### How to pick, from crystals of space group P4/mmm, a crystal with a chosen Debye temperature

Using PBEsol in GPAW, we calculate the Debye temperature of one candidate at a time, looking among 10 crystals of space group P4/mmm for one that gives 331 K within 10 K. The following table collects the mean nearest-neighbour distance of each candidate from earlier calculations.

| candidate | mean nearest-neighbour distance (Å) |
|---|---|
| HfTaC2 | 2.254 |
| TaAl2Cu | 2.727 |
| SrMgS2 | 2.830 |
| ZrNbCN | 2.240 |
| TaIr | 2.785 |
| TaRh | 2.775 |
| CoNiSn2 | 2.695 |
| Al3Co2Ir | 2.486 |
| AgRu3 | 2.642 |
| Al2NiRu | 2.537 |

When we look at earlier results for crystals of space group P4/mmm, a larger mean nearest-neighbour distance tends to go with a lower Debye temperature. That gives us a sensible way to choose.

Our first calculation is for HfTaC2, with a result of 584 K.

Too high. The next candidate should have a larger mean nearest-neighbour distance, so we take AgRu3, at 2.642 Å, and get 427 K.

We are above the target, so we go to TaIr, whose mean nearest-neighbour distance of 2.785 Å is larger. This gives 331 K.

This crystal matches the target closely enough, and the search is complete.